Which of the films that contain cadmium has the wanted ionisation energy

Which of 14 films that contain cadmium comes to an ionisation energy of 5.493 eV, give or take 0.030 eV? To find out, PBE calculations in Quantum ESPRESSO are run for one candidate at a time. Earlier calculations have already provided the band gap of every candidate, summarised in the table that follows.

| candidate | crystal structure | film | band gap (eV) |
|---|---|---|---|
| MgZnCdTe3(11-20) | P3m1 | 4.5 Å | 2.321 |
| Zn4CdTe4S(100) | Imm2 | 6.5 Å | 1.746 |
| Zn2CdHgS4(11-20) | P3m1 | 8.0 Å | 1.648 |
| MnCdS2(100) | Pmn2_1 | 6.1 Å | 0.637 |
| ZnCdSe2(11-20) | P3m1 | 8.4 Å | 1.712 |
| Zn4CdTe2S3(11-20) | R3m | 8.3 Å | 1.690 |
| MgCdTe2(11-20) | P3m1 | 9.3 Å | 1.982 |
| Zn2CdS3(100) | I-4m2 | 3.9 Å | 2.355 |
| Mg2CdHgTe4(010) | Cm | 9.3 Å | 1.573 |
| CdGeN2(11-20) | R3m | 8.4 Å | 0.201 |
| Zn2Cd3Se3S2(010) | Cm | 6.2 Å | 1.685 |
| MgCd3O4(010) | Cm | 7.1 Å | 1.104 |
| Cd3TeSe2(110) | – | 13 Å, Te at the surface | 0.880 |
| MgCdS2(11-20) | P3m1 | 6.2 Å | 2.525 |

Within films that contain cadmium, previous results suggest that a larger band gap usually comes with a higher ionisation energy, so the band gap serves as a guide.

The crystal MgZnCdTe3(11-20) comes first, and its ionisation energy turns out to be 5.578 eV. Since the result lies above the target, the next candidate should have a smaller band gap. The crystal MgCdTe2(11-20), with 1.982 eV, gives 5.644 eV. Contrary to the rule of thumb, MgCdTe2(11-20) took the result further from the target, which shows that the band gap does not decide the matter alone. The search goes on. As the result is too high, the search moves to a smaller band gap and takes Zn4CdTe2S3(11-20) (1.690 eV), which comes out at 5.548 eV. Following a straight line through the last two results, the target should lie at a band gap of about 1.523 eV. The nearest candidate still available is Mg2CdHgTe4(010), with 1.573 eV, and it gives 5.510 eV. The result lies within the allowed deviation from the target, and this crystal ends the search.